We looked for a crystal among 13 crystals of space group Cm whose effective hole mass is 3.04 mₑ, with a tolerance of 0.10 mₑ. Each candidate was calculated in turn with r2SCAN in VASP. For the crystal structures we relied on a previous relaxation done with PBEsol.

Here are the minimum direct gaps of all the candidates, as found in earlier calculations.

```
candidate    minimum direct gap (eV)
MgZn5O6                          1.6
NbVWO8                           2.2
Si3GeC4                          3.2
AlGaInAs3                        1.1
Al3Ga2As3P2                      2.1
YScGaN3                          2.2
Si3PbC4                          1.9
AlGa2BN4                         3.2
Zr4Se3S5                         0.3
Si3SnC4                          2.7
ScInO3                           3.5
Al2GaAs2P                        1.9
Al2GaInO6                        3.5
```

For crystals of space group Cm, a larger minimum direct gap usually goes along with a larger effective hole mass, based on earlier results. This helped us choose the next candidate. The first candidate is Si3SnC4, and its effective hole mass comes out as 0.66 mₑ. The result is too low. ScInO3, with a minimum direct gap of 3.5 eV, is a candidate with a larger minimum direct gap, and it gives 2.98 mₑ. That is close enough, so this is the one.